Using SIESTA with PBE, we locate the biaxial strain in the (001) plane at which HfTiCN (P4/mmm) reaches a minimum optical phonon frequency of 190.5 cm⁻¹ to within 2.0 cm⁻¹. The available settings are limited to -1, 0, +1 and +2 %.

At +1 %, the first calculation yields 204.0 cm⁻¹. The value exceeds the target. To find the direction, we run a second calculation at -1 %, which gives 222.1 cm⁻¹. A straight line through the last two runs reaches the target at about +2.5 %. The nearest available setting is +2 %, which gives 189.5 cm⁻¹. The result meets the target of 190.5 cm⁻¹ within the tolerance, so the search stops after three runs.